The search is for a crystal among 12 crystals that contain sodium whose band gap is 6.90 eV within 0.20 eV. Calculations with PBEsol in GPAW 26.7.0 are done for one candidate at a time. The crystal structures had been relaxed beforehand with r2SCAN, a different method from the one used here.

The following table lists the mean atomic mass of the candidates, which is known beforehand.

```json
[
  {"candidate": "KNaH2Se2", "structure": "Pm", "mean atomic mass (u)": 37.0},
  {"candidate": "KNaAg4S3", "structure": "Cm", "mean atomic mass (u)": 65.5},
  {"candidate": "NaCu4Se4", "structure": "P-3m1", "mean atomic mass (u)": 65.9},
  {"candidate": "KNaH2SeS", "structure": "Pm", "mean atomic mass (u)": 29.2},
  {"candidate": "NaNO2", "structure": "Imm2", "mean atomic mass (u)": 17.2},
  {"candidate": "NaAgGeS3", "structure": "P2_1", "mean atomic mass (u)": 49.9},
  {"candidate": "NaAlPt3", "structure": "P6/mmm", "mean atomic mass (u)": 127.0},
  {"candidate": "NaAgSe", "structure": "P4/nmm", "mean atomic mass (u)": 69.9},
  {"candidate": "NaInW2O8", "structure": "I-4", "mean atomic mass (u)": 52.8},
  {"candidate": "NaReO4", "structure": "I4_1/a", "mean atomic mass (u)": 45.5},
  {"candidate": "NaAlF4", "structure": "Cmcm", "mean atomic mass (u)": 21.0},
  {"candidate": "NaBr", "structure": "rock salt", "mean atomic mass (u)": 51.4}
]
```

Previous results on crystals that contain sodium were used as a guide. For these, a higher mean atomic mass has mostly been accompanied by a smaller band gap. The first candidate is KNaAg4S3, for which a band gap of 0.00 eV is obtained. The value is too low. A candidate with a lower mean atomic mass, NaAlF4 at 21.0 u, was calculated next and yields 6.80 eV. The search therefore stops here, since this is the crystal that was sought.